Locating the strain along [111] under uniaxial stress at which Ni2AgSn (Heusler) reached the desired volume per atom

Calculations with PBEsol in VASP were made to find at which strain along [111] under uniaxial stress the volume per atom of Ni2AgSn (Heusler) would come to 14.191 Å³, with a tolerance of 0.020 Å³. No settings other than -3, -1.5, 0, +1.5 and +3 % could be used for the runs.

The first run, at −3 %, gave 13.910 Å³. The current result was too low. As stretching a crystal usually gives it more volume, the setting was moved to 0 %, where the value came out at 14.101 Å³. A straight line through the last two runs reached the target at about +1.4 %. The nearest available setting was +1.5 %, which gave 14.191 Å³. This result met the target of 14.191 Å³ within the tolerance, which ended the search after three runs.